I used PBEsol in SIESTA to find which of 16 films with (11-20) faces reaches a work function of 4.156 eV. The tolerance was 0.090 eV, and each run covered one candidate. Here is the mean nearest-neighbour distance of each candidate, taken from earlier calculations.

\begin{tabular}{lrrr}
\hline
candidate & crystal structure & film & mean nearest-neighbour distance (Å) \\
\hline
Sb(11-20) & R-3m & 13.0 Å & 2.873 \\
TaHgS2(11-20) & R-3m & 8.3 Å & 2.482 \\
CoNiAs2(11-20) & P-3m1 & 7.2 Å & 2.311 \\
BaSrLa2(11-20) & – & 8 Å, Ba at the surface & 3.679 \\
ZnCu(11-20) & R-3m & 7.8 Å & 2.498 \\
HfWN2(11-20) & P-6m2 & 5.5 Å & 2.109 \\
BaSi2(11-20) & CdI2 type & 10.2 Å & 2.722 \\
Al2InCu3(11-20) & – & 8 Å, In at the surface & 2.513 \\
NbP(11-20) & WC type & 8.2 Å & 2.479 \\
CaGe2(11-20) & R-3m & 4.0 Å & 2.584 \\
TiBeB(11-20) & P-6m2 & 6.6 Å & 2.005 \\
Li3ZnSn(11-20) & R3m & 9.1 Å & 2.658 \\
Al3NiCu(11-20) & P3m1 & 6.1 Å & 2.420 \\
AlNi(11-20) & – & 8 Å, Al at the surface & 2.441 \\
Al3Ni(11-20) & R-3m & 8.6 Å & 2.480 \\
Y(11-20) & hcp & 9.0 Å & 3.418 \\
\hline
\end{tabular}

I went by a trend seen in earlier results for films with (11-20) faces. Those with a larger mean nearest-neighbour distance mostly have a smaller work function. The search began with Y(11-20). That gives 2.240 eV. Too low, so I picked CaGe2(11-20), whose mean nearest-neighbour distance is smaller at 2.584 Å. Its result is 3.712 eV. Joining the last two results with a straight line, the target falls at a mean nearest-neighbour distance of about 2.332 Å. Of the remaining crystals, CoNiAs2(11-20) is closest, at 2.311 Å. It gives 4.887 eV. The linear estimate from the last two results points to a mean nearest-neighbour distance near 2.481 Å. The closest remaining candidate is Al3Ni(11-20), with 2.480 Å. Its result is 3.985 eV. The last two results, on a straight line, reach the target at a mean nearest-neighbour distance near 2.448 Å. Among the candidates left, AlNi(11-20) is nearest with 2.441 Å. It comes out at 4.136 eV. So this is the crystal that meets 4.156 eV.